# Step by step: screening crystals of space group P-6m2 for their minimum direct gap

The task is to pick, from 15 crystals of space group P-6m2, the one whose minimum direct gap is 2.96 eV within 0.10 eV. We work through the candidates one by one, using HSE06 in VASP. Before these calculations, the crystal structures had been relaxed with a different method, PBE. We already have the mean atomic mass for all the candidates, as listed here.

```
candidate  mean atomic mass (u)
Be2InN2Cl                 32.72
Na3BrCl2                  36.63
SnSiO4                    35.13
Y2MgS4                    47.19
Sc2GaInO6                 37.04
K2SeO                     43.29
Y2MgSe4                   74.00
YGaIn2O6                  48.43
Y2MgTe4                  101.79
AlGaIn2O6                 42.23
LaCuSO                    62.63
Sc2ZrS2N2                 39.04
CaY2SnS6                  52.90
Sc2BeP2Te                 48.08
Sc3AlN4                   27.23
```

For crystals of space group P-6m2, earlier results suggest that a higher mean atomic mass usually goes with a smaller minimum direct gap. This helps us decide which candidate to try.

1. We start with CaY2SnS6. The calculation gives 0.59 eV.
2. We are below the target, so we go to Sc3AlN4, whose mean atomic mass of 27.23 u is lower. This gives 2.98 eV.

This lies within the tolerance, so the search ends with this crystal.